Calculations with PET-OMAD-S in UPET were used to determine the strain along [100] under uniaxial stress for which ZrHfCN (Cm) reaches a volume per atom of 12.069 Å³, within 0.009 Å³. Calculations are available only at -1.6, -0.8, 0, +0.8 and +1.6 %, so the answer is limited to these settings.

A first calculation at 0 % yields 12.027 Å³.

The value so far is too low, and since stretching a crystal usually gives it more volume, the next run moved to +0.8 %, which gave 12.073 Å³.

The target, 12.069 Å³, is thus reached within the tolerance after two runs, and the search ends.

Interpolated between the calculated points, the value would be exactly 12.069 Å³ at around +0.730 %.